Calculations with PET-MAD-S 1.6 in UPET are used to find the biaxial strain in the (10-10) plane at which the in-plane stress of Si9Ge5 (R3m) comes to 0.899 GPa, within 0.200 GPa. The available runs cover -1, -0.5, +0.5 and +1 % and nothing in between.

Starting from −0.5 %, the calculation gives −0.858 GPa. It is known that more stretching needs more tensile stress. With the current value too low, the search moves to +0.5 % and obtains 0.836 GPa. This lies close enough to the target to end the search.